# Searching crystals of space group R-3m for a target effective electron mass

Task: among 14 crystals of space group R-3m, find one whose effective electron mass is 0.43 mₑ, within 0.02 mₑ. Candidates are computed one after another. We use PBEsol in Quantum ESPRESSO 7.5.

The minimum direct gaps below are taken from earlier calculations, one per candidate.

\begin{tabular}{lr}
\hline
candidate & minimum direct gap (eV) \\
\hline
AlInCu2O4 & 1.4 \\
LiHF2 & 8.3 \\
NaInCl4 & 2.4 \\
KRhO2 & 1.6 \\
GaCuS2 & 1.4 \\
LiAlO2 & 6.5 \\
NaSbN2 & 1.9 \\
Cs2LiInCl6 & 3.3 \\
Sr2BIN2 & 3.0 \\
K4SeS & 2.3 \\
Y2In5N7 & 0.8 \\
Li6SeC & 0.9 \\
RbLaO2 & 3.4 \\
AlIn4N5 & 0.6 \\
\hline
\end{tabular}

The choice rests on earlier results for crystals of space group R-3m. There, a larger minimum direct gap mostly comes with a larger effective electron mass. The first calculation is for LiAlO2. It yields 0.52 mₑ. Too high. The next candidate needs a smaller minimum direct gap. We take RbLaO2, at 3.4 eV. The result is 0.68 mₑ. RbLaO2 breaks the rule of thumb. Its result moved away from the target. The minimum direct gap does not settle the matter alone. We keep searching. Since the value is above the target, the next candidate has a smaller minimum direct gap: AlInCu2O4 at 1.4 eV, giving 0.55 mₑ. The value is too high. We choose AlIn4N5, whose minimum direct gap is smaller, at 0.6 eV. It returns 0.11 mₑ. This is too low. So a crystal with a larger minimum direct gap comes next. That is Li6SeC, with a minimum direct gap of 0.9 eV. It gives 0.43 mₑ. This crystal fits. The search is complete after five runs.